Here is our question. Which of 11 crystals that contain cobalt has a density of states near the Fermi level of 0.127 states/eV per atom, within 0.020 states/eV per atom? We calculate the density of states near the Fermi level for one candidate at a time, using MS2 in GPAW. Before starting, look at the mean atomic mass. The table gives it for all candidates.

```
candidate    structure  mean atomic mass (u)
TiCo2Ir         P4/mmm                    89
Hf2CoNi2Si4       Imm2                    72
Fe2Co5Ni        P4/mmm                    58
CrCo2Ge        Heusler                    61
AlCoAg            I4mm                    65
CoNi2Ge6        I4/mmm                    68
Hf2CoPt2Si4       Imm2                   102
AlCo         CsCl type                    43
NbCo2Ir         P4/mmm                   101
CoNi2Si6        I4/mmm                    38
CoNi3Si2Ge2         Pm                    55
```

We can use earlier results for crystals that contain cobalt. In these, a higher mean atomic mass usually comes with a higher density of states near the Fermi level. So the mean atomic mass helps us choose.

We start with CoNi3Si2Ge2. The calculation gives 0.282 states/eV per atom.

The result is above what we want. We turn to CoNi2Si6, which has a lower mean atomic mass of 38 u. Its calculation gives 0.139 states/eV per atom.

Here we have found the crystal we were looking for. No more candidates need checking.